# Search among crystals of three elements for a given band gap

Goal: a band gap of 2.9 eV, within 0.1 eV, among 10 crystals of three elements. One candidate per run, calculated with PBEsol in the unnamed plane-wave code.

The mean atomic mass of each candidate is already known:

| candidate | structure | mean atomic mass (u) |
|---|---|---|
| SrSnS3 | cubic perovskite | 60.5 |
| Na2MoO4 | spinel | 29.4 |
| K3OI | Pm-3m | 52.0 |
| ZnGa2Te4 | I-4 | 102.2 |
| CaZrAs2 | R-3m | 70.3 |
| ErVO4 | I4_1/amd | 47.0 |
| CaTiO3 | Imma | 27.2 |
| NaOH | Pbcm | 13.3 |
| CsCaH3 | Pm-3m | 35.2 |
| TaO2F | P4_2/mmc | 58.0 |

Within crystals of three elements, candidates with a higher mean atomic mass have mostly shown a smaller band gap in earlier results, which directs the selection.

1. The first candidate is CaZrAs2, with a band gap of 0.0 eV.
2. To raise the result, Na2MoO4 is tried, with a lower mean atomic mass of 29.4 u. It gives 4.5 eV.
3. A straight line through the last two results puts the target at a mean atomic mass of about 43.9 u. Of the remaining candidates, ErVO4 comes nearest (47.0 u) and gives 0.5 eV.
4. The last two results give a linear estimate of about 36.4 u for the mean atomic mass, so CsCaH3, at 35.2 u, is next. It gives 2.9 eV.

With this crystal the target 2.9 eV is met, and the search ends after four runs.